# Finding the strain along [010] under uniaxial stress that gives Sc2In2P3F3 (C2) a set uniaxial stress

At which strain along [010] under uniaxial stress does the uniaxial stress of Sc2In2P3F3 (C2) come to -0.90 GPa, within 0.10 GPa? We find out with r2SCAN in VASP 6.6.1. We restrict the search to the settings we can compute, which are -3, -1.5, +1.5 and +3 %.

We begin with -1.5 %. This gives -0.59 GPa. Our current result is too high. Because more stretching needs more tensile stress, we choose -3 % next. That run gives -1.10 GPa. No setting meets the target of -0.90 GPa. The settings -3 % and -1.5 % are neighbours, and the target lies between their results. Neither result falls within the tolerance. The closest is -3 %, with -1.10 GPa. A straight line between the two results reaches -0.90 GPa at about -2.4 %.